Runs with LDA in the unnamed plane-wave code were made to find the shear strain ε_xz at which Ti (hcp) had a shortest interatomic distance of 2.795 Å, within 0.002 Å. Only the settings 0, +0.29, +0.57, +0.86, +1.14, +1.43, +1.71 and +2 % were available for the runs.

At 0 %, the first run gave 2.807 Å.

A value that was too high came from the first run, which had used the setting at the end of the range. The search therefore continued with +0.86 % on the only side left, and this run gave 2.788 Å.

Following a straight line through the last two points, the target was expected at about +0.54 %. The next run, at +0.57 %, gave 2.794 Å.

With the result within the tolerance around the target of 2.795 Å, the search was complete after three runs.

All runs were recorded in the following table in the sequence in which they were made.

```
strain (%)  shortest distance (Å)
0                           2.807
0.86                        2.788
0.57                        2.794
```